Which of 14 crystals of space group P-6m2 has an elastic constant C11 of 56.73 GPa, within 7.00 GPa? The elastic constant C11 is calculated for one candidate at a time, with MACE-MPA-0+D3(BJ) in MACE.

Earlier calculations give the volume per atom of each candidate. The table lists them.

```
candidate  volume per atom (Å³)
K2Hg2SbP                  30.08
Al2PN                     15.68
Y2GaInS6                  23.36
WMoTe2Se2                 22.37
Ga2InCuO4                 12.13
AlInAg2O4                 12.97
MoTeSe                    22.26
Al2TeSe                   27.28
Y4As2Se3                  27.04
Sc2ZnSnO6                 12.27
GaInSe2                   27.04
AlInTe2                   32.83
WMoS4                     17.87
InSe                      30.19
```

Earlier results for crystals of space group P-6m2 show a trend. Those with a larger volume per atom mostly have a lower elastic constant C11. This guides the choice.

We start with GaInSe2. The result is 75.94 GPa.

Too high. We move to a larger volume per atom and pick K2Hg2SbP (30.08 Å³). The result is 82.26 GPa.

This goes against the rule of thumb. K2Hg2SbP moved the result away from the target. Other factors matter besides volume per atom. The search continues. To lower the result, a candidate with a larger volume per atom was selected, namely AlInTe2 (32.83 Å³). It gave 58.56 GPa.

Close enough. This is the crystal with a result near 56.73 GPa, and no more candidates are needed.